### Strain along [0001] under uniaxial stress as a route to a target maximum zone-centre phonon frequency without LO shift in Mg5ZnTe6 (P-31m)

The question is at which strain along [0001] under uniaxial stress the maximum zone-centre phonon frequency without LO shift of Mg5ZnTe6 (P-31m) reaches 281.1 cm⁻¹, within 1.0 cm⁻¹. Calculations with PET-MAD-S 1.6 in UPET 0.3.1 answer it. Calculations are available only at -2, -1, 0, +1 and +2 %, so the answer must be chosen from these settings.

A first calculation at -1 % yields 292.7 cm⁻¹. This is too high, and one run does not show which way to go, so a second run follows at 0 %. It gives 288.4 cm⁻¹. A linear estimate places the target at about +1.7 %. At +2 %, the nearest available setting, the result is 277.9 cm⁻¹. From a linear estimate based on the last two runs, the target should lie near +1.4 %. The run at +1 %, the nearest available setting, gives 283.8 cm⁻¹. No available setting meets the target. The results for +1 % and +2 %, which are neighbouring settings, bracket 281.1 cm⁻¹, but neither lies within the tolerance. The closer is +1 %, with 283.8 cm⁻¹, and a straight line between the two results reaches 281.1 cm⁻¹ at about +1.5 %.